The longitudinal speed of sound of NaRhO2 (R-3m) should come to 5.919 km/s (tolerance 0.020 km/s). The biaxial strain in the (11-20) plane is varied, and each setting is calculated with PBEsol in Quantum ESPRESSO 7.5. Calculations are limited to 0, +1, +2 and +3 %.

The first setting tried is 0 %, which gives 6.044 km/s. Too high on the first run, which already used an extreme setting. The remaining choices all lie on one side. Trying +1 %: 5.921 km/s. This meets the target of 5.919 km/s. Search ends.